**Selecting crystals that contain gallium by their longitudinal speed of sound**

Calculations with PET-OMat-S in UPET 0.3.1 were used to find which of 14 crystals that contain gallium has a longitudinal speed of sound of 5.224 km/s, within 0.100 km/s. We calculated one candidate at a time.

The table below gives the known mean atomic mass for each candidate.

```
candidate,mean atomic mass (u)
GaInAsN (Pmm2),68
Ga3Sb2P (Imm2),81
LuGa2Pt (P4/mmm),127
Al5GaAs3P3 (P3m1),44
GaAgHg2Se4 (I-42m),112
YGa2Pt2 (I4/mmm),124
AlGa3Sb4 (P-43m),90
Ga2PtRu (P4/mmm),109
Ga2InSbP2 (Imm2),73
GaAlN2 (Pmn2_1),31
AlGaIn2O6 (P-6m2),42
HfGaAu (half-Heusler),148
GaAs (Pa-3),72
Ga6SbP5 (P3m1),58
```

For crystals that contain gallium, earlier results indicate that the longitudinal speed of sound is mostly lower where the mean atomic mass is higher. The choice of candidates follows this trend. The first candidate was YGa2Pt2, with a longitudinal speed of sound of 3.870 km/s. With the result below the target, we turned to AlGa3Sb4, whose mean atomic mass of 90 u is lower. It yielded 4.183 km/s. To raise the result, the next candidate needed a lower mean atomic mass. GaInAsN, with 68 u, gave 4.466 km/s. Since the value was below the target, we chose a crystal with a lower mean atomic mass. The choice was Al5GaAs3P3, at 44 u, which gave 6.312 km/s. From the last two results, a linear estimate puts the target at a mean atomic mass of roughly 58 u. Among those left, Ga6SbP5 is nearest with 58 u. It yielded 5.284 km/s. It is therefore the crystal that was looked for. The search required five runs.